Screening crystals of space group P4/mmm that contain platinum for a target longitudinal speed of sound

Sought here is a crystal among 12 crystals of space group P4/mmm that contain platinum with a longitudinal speed of sound of 5.3 km/s, within 0.1 km/s. Values come from PBEsol in the unnamed plane-wave code, one candidate at a time. Known values of mean atomic mass for the candidates are as follows.

```
candidate	mean atomic mass (u)
CdPtTeSe	128.5
CoNiPt4	149.7
MgPt2W	149.6
Cs2PtI4	138.4
NiCu2Pt	95.2
Al2PtW	108.2
FePdPt2	138.1
Ta2Al5Pt	86.5
Al5Ni2PtRu2	65.0
Al6Co3PtRu2	61.3
TiAl2Pt	74.2
Y2ZnPt	109.6
```

Earlier results for crystals of space group P4/mmm that contain platinum show that those with a higher mean atomic mass mostly have a lower longitudinal speed of sound. This guides the choice.

A first calculation, for Al5Ni2PtRu2, returns 6.1 km/s. Above target, so the search moves to a higher mean atomic mass: Ta2Al5Pt at 86.5 u gives 5.1 km/s. Linear estimate: a mean atomic mass near 82.2 u. The closest remaining candidate is TiAl2Pt at 74.2 u, which yields 5.3 km/s. With a result matching 5.3 km/s, this crystal is the one looked for. It took three runs.